The goal was to identify which of 11 crystals of space group I-4m2 has a volume per atom of 9.89 Å³ to within 0.80 Å³. For this purpose, the volume per atom was calculated with SevenNet-0+D3(BJ) in SevenNet 0.13.0, one candidate after another. Each candidate's mean atomic mass was known beforehand and is given in the table below.

```json
[
  {"candidate": "ZrHfSe4", "mean atomic mass (u)": 97.6},
  {"candidate": "CdHg4Te5", "mean atomic mass (u)": 155.3},
  {"candidate": "HfSi2GeO8", "mean atomic mass (u)": 36.3},
  {"candidate": "Ge2CO2", "mean atomic mass (u)": 37.9},
  {"candidate": "ScTaGe2O8", "mean atomic mass (u)": 41.6},
  {"candidate": "Sc2AsPO8", "mean atomic mass (u)": 27.0},
  {"candidate": "ZrHfSi2O8", "mean atomic mass (u)": 37.8},
  {"candidate": "ZrHfO4", "mean atomic mass (u)": 55.6},
  {"candidate": "HfTiSiSnO8", "mean atomic mass (u)": 41.8},
  {"candidate": "Ga3As2P", "mean atomic mass (u)": 65.0},
  {"candidate": "ZnHg2Te2Se", "mean atomic mass (u)": 133.5}
]
```

Since earlier results for crystals of space group I-4m2 show that a larger volume per atom is mostly found where the mean atomic mass is higher, the search was directed accordingly.

The search started with Ge2CO2, whose volume per atom comes out as 11.93 Å³. This is above the target, so we turned to a crystal with a lower mean atomic mass, namely HfSi2GeO8 (36.3 u), which gives 10.18 Å³. This candidate is accordingly the crystal in question, which brought the search to an end.